Which of 12 crystals that contain aluminium has a minimum direct gap of 1.13 eV, within 0.08 eV? We answer this by calculating one candidate at a time with rev-vdW-DF2 in Quantum ESPRESSO 7.5. We begin from values obtained in earlier calculations. The mean nearest-neighbour distance of each candidate is shown below.

| candidate | mean nearest-neighbour distance (Å) |
|---|---|
| AlSnPS (P3m1) | 2.4491 |
| Al2TeSe (R3m) | 2.5651 |
| AlBN2 (Cmm2) | 1.5408 |
| AlSiTe (R-3m) | 2.5111 |
| ScAlSe3 (P3m1) | 2.4795 |
| AlB2N3 (R-3c) | 1.5215 |
| Al2B2AsN3 (Pmm2) | 1.6432 |
| AlBN2 (R3m) | 1.6491 |
| AlB3As2N2 (Pmm2) | 1.6348 |
| Al3B5P8 (Pmm2) | 1.9442 |
| AlB4N5 (Cm) | 1.4692 |
| Al2Ga2Se3S (P3m1) | 2.4422 |

Earlier results for crystals that contain aluminium show that those with a larger mean nearest-neighbour distance mostly have a smaller minimum direct gap. This guides the choice of the next candidate.

For Al2Ga2Se3S, the first candidate, the minimum direct gap is 1.23 eV. Too high. The next candidate should have a larger mean nearest-neighbour distance, so we take ScAlSe3, whose mean nearest-neighbour distance is 2.4795 Å. Result: 1.22 eV. The result is above the target. We therefore choose a candidate with a larger mean nearest-neighbour distance, namely AlSiTe (2.5111 Å), and obtain 1.18 eV. Hence this crystal is the one we set out to find, and the search ends.